We want the refractive index of ZrO2 (P4_2/nmc) to be 2.290, within 0.005. The question is which share of Zr replaced by Hf gives this. Calculations with PBE in VASP answer it. The allowed settings are 0, 25, 50, 75 and 100 %. We cannot run a calculation at any other setting.

The first setting is 75 %. The value there is 2.267.

The value is below the target. We do not yet know the direction. A second run at 100 % gives 2.241.

The last two runs define a straight line. On it, the target lies at roughly 53 %. The closest setting we can use is 50 %, which gives 2.292.

The result lies within the tolerance. We are done after three runs.